Screening crystals that contain selenium for a specified band gap

Target: a band gap of 1.054 eV ± 0.070 eV. Candidates: 12 crystals that contain selenium. Method: PBEsol, VASP 6.6.1, one candidate per run. Earlier calculations give the following values of formation energy for the candidates.

```
candidate      structure  formation energy (eV/atom)
ZnIn2Se4           P-42m                       -0.56
Zn4SeS3             Cmmm                       -0.50
ZnCd5SeS5             Cm                       -0.63
Ga4Ag2As2Se3S         C2                       -0.37
GaInCdSe4            I-4                       -0.56
Hg5PbSe4S2            Cm                       -0.19
Cd3PbSe4             R3m                       -0.47
Zn4SnTe4Se           R3m                       -0.21
Mg5Cd3Se8           P222                       -0.97
NaLiAu2Se2          P4mm                       -0.44
Na4Mg2Se3S          Fmm2                       -1.06
Al2Se2S               Cm                       -0.87
```

Within crystals that contain selenium, the formation energy and the band gap have so far tended to move in opposite directions, those with a higher formation energy mostly having a smaller band gap. This informs the selection.

The first candidate is Ga4Ag2As2Se3S, and its band gap comes out at 0.000 eV.

This is too low, so a crystal with a lower formation energy is taken next: Al2Se2S, with -0.87 eV/atom. It gives 1.214 eV.

This is too high, so a crystal with a higher formation energy is taken next: ZnCd5SeS5, with -0.63 eV/atom. It gives 0.988 eV.

That identifies the crystal in question, and the search stops here.